We searched for the biaxial strain in the (001) plane at which the minimum direct gap of Al2SbAs (P-4m2) equals 0.686 eV to within 0.002 eV. All runs used PBE as implemented in VASP 6.6.1. The calculations are limited to -2, -1, 0, +1 and +2 %.

We started at 0 % and obtained 0.675 eV. The value was too low, but one run cannot show the direction. We therefore ran a second calculation at +2 % and obtained 0.590 eV. The last run moved away from the target, so we went to the opposite side, at −1 %. This gave 0.681 eV. The last run approached the target but did not reach it. The next run, further along at −2 %, yielded 0.685 eV. This lies within the tolerance of the target value. No further runs are needed.